Among 11 crystals of three elements, we want one with a longitudinal speed of sound of 5.53 km/s, accepting a deviation of up to 0.20 km/s. The candidates are run one by one with MACE-MPA-0 in MACE. The table below lists the volume per atom of each candidate, taken from earlier calculations.

```
candidate                  volume per atom (Å³)
NbVN (P3m1)                               12.06
Co4Ni3Cu (P-4m2)                          11.10
TiSi5N8 (R-3m)                             8.92
InAlSb2 (R3m)                             32.88
SrCuN (P6_3/mmc)                          15.48
Pb4Te3S (Pm-3m)                           33.72
FeCoB2 (Imma)                              7.76
Li3SbO4 (Pmn2_1)                          12.06
NdFe3B4 (Pm)                              10.71
MgPbO3 (cubic perovskite)                 14.55
Ti3Nb2N5 (R-3m)                           10.06
```

For crystals of three elements, previous results suggest that the volume per atom and the longitudinal speed of sound tend to move in opposite directions: a larger volume per atom mostly means a lower longitudinal speed of sound. The search makes use of this. The search begins with Ti3Nb2N5, with a longitudinal speed of sound of 8.38 km/s. The result is above the target, which points to a crystal with a larger volume per atom. Next is SrCuN (15.48 Å³), giving 4.73 km/s. Drawing a straight line through the last two results, we expect the target at a volume per atom of roughly 14.29 Å³. MgPbO3, with 14.55 Å³, is the nearest remaining candidate and gives 5.49 km/s. That matches the target of 5.53 km/s within the tolerance, and the search ends after three runs.